Selecting among crystals that contain lithium by band gap

The question here is which of 10 crystals that contain lithium has a band gap of 2.25 eV, within 0.10 eV, with the band gap calculated for one candidate at a time at the PW91 level in FLEUR. The crystal structures used here had previously been relaxed with PBEsol. The mean atomic mass of every candidate is already known and is listed in the following table.

| candidate | structure | mean atomic mass (u) |
|---|---|---|
| Li2O | Pn-3m | 10.0 |
| Li7Zn | P-6m2 | 14.2 |
| Li2GaInO4 | P2/m | 32.8 |
| LiGa | Fd-3m | 38.3 |
| SrLiAl3P4 | P-43m | 33.3 |
| Na3Li3P2 | Pmmm | 19.0 |
| Li2AgCl3 | Immm | 38.0 |
| LiO | P6_3/mmc | 11.5 |
| LiAg3 | P6_3/mmc | 82.6 |
| LiAu3 | P6_3/mmc | 149.5 |

Among crystals that contain lithium, earlier results indicate that a higher mean atomic mass mostly goes together with a smaller band gap, which served as a guide in selecting the next candidate. The search starts with LiGa, for which the calculation gives 0.00 eV. The value lies below the target, which points to a candidate whose mean atomic mass is lower. For Li2O, with 10.0 u, the result is 2.79 eV. On a linear estimate from the two latest results, the target corresponds to a mean atomic mass of roughly 15.5 u, so Li7Zn (14.2 u), the closest of those left, is calculated next and yields 0.00 eV. Since the target is undershot, the next candidate is LiO, whose mean atomic mass is lower at 11.5 u, and it returns 2.24 eV. This value matches the target of 2.25 eV within the tolerance, so this crystal is the one sought.